### Adjustment of biaxial strain in the (001) plane to reach a specified mean nearest-neighbour distance for Si4Ge3SnC2 (Cm)

The biaxial strain in the (001) plane at which the mean nearest-neighbour distance of Si4Ge3SnC2 (Cm) reaches 2.1001 Å, within 0.0020 Å, is determined from r2SCAN calculations performed with the unnamed plane-wave code. Calculations were restricted to -2, -1, 0, +1 and +2 %.

The search is started at +1 %, where 2.0911 Å is obtained. +2 % was tried next, because the value so far was too low and stretching a crystal usually moves its atoms apart. It gave 2.0989 Å. With this value, the target of 2.1001 Å is reached within the tolerance after two runs, and the search was stopped.